Which of 8 crystals of space group Pm-3m has an entropy at 298 K of 26.97 J/(K·mol of atoms), within 0.90 J/(K·mol of atoms)? We calculate the entropy at 298 K one candidate at a time with PBEsol in VASP.

Earlier calculations give the following values of mean nearest-neighbour distance for the candidates:

```
candidate	mean nearest-neighbour distance (Å)
Y3InC	2.634
RbK3Cl4	3.167
Mg8SiPb3	2.845
SrCa3F8	2.376
RbK3Br4	3.320
CdPb3F8	2.425
RbK3I4	3.548
Sr3CaTe4	3.272
```

For crystals of space group Pm-3m, earlier results show that the entropy at 298 K is mostly higher where the mean nearest-neighbour distance is larger. We let this guide the search.

1. For RbK3Cl4, the first crystal calculated, the entropy at 298 K is 43.37 J/(K·mol of atoms).
2. The value is above the target. A smaller mean nearest-neighbour distance is therefore sought, and SrCa3F8 (2.376 Å) is calculated next, giving 24.29 J/(K·mol of atoms).
3. Following a straight line through the last two points, we look for a mean nearest-neighbour distance near 2.487 Å. That leads to CdPb3F8 (2.425 Å), with a result of 34.60 J/(K·mol of atoms).

The search comes up empty this time. Every result so far, together with the rule we followed, points to a mean nearest-neighbour distance between 2.376 Å and 2.425 Å for the wanted crystal. Yet no untried candidate has a value in that window. SrCa3F8 came closest, with 24.29 J/(K·mol of atoms).